### Target uniaxial stress for ZrIn2F6 (C2/m), varying the strain along [100] under uniaxial stress

The question is at which strain along [100] under uniaxial stress the uniaxial stress of ZrIn2F6 (C2/m) comes to 0.549 GPa, within 0.060 GPa. It is settled by r2SCAN+SOC calculations run in the unnamed plane-wave code. Possible settings: -2, -1, +1 and +2 % only.

Starting at +1 %: 0.376 GPa.
Current result too low, and more stretching needs more tensile stress, so the search moves to +2 %. Result: 0.700 GPa.
No setting meets the target of 0.549 GPa. The results of +1 % and +2 %, neighbouring settings, lie on either side of it, but neither is within the tolerance. Closest is +2 %, with 0.700 GPa. A straight line between the two results reaches 0.549 GPa at about +1.5 %.